Tuning the volume per atom of Si3N4 (I-43d) by changing the pressure

In this example we wanted to know at which pressure the volume per atom of Si3N4 (I-43d) reached 9.47 Å³, within 0.01 Å³. We answered this with PBEsol calculations in VASP. We could only run calculations at 0, 2, 4, 6 and 8 GPa, so we limited the search to these settings.

The first run, at 0 GPa, gave 9.61 Å³. At this point the value was too high. We knew that pressure lowers the volume per atom, so we chose 2 GPa as the next setting, on the side that this pointed to. It gave 9.54 Å³.

We drew a straight line through the last two results. It crossed the target at about 4.0 GPa, so we ran the nearest available setting, 4 GPa, and got 9.47 Å³. This met the target of 9.47 Å³ within the tolerance, so we stopped.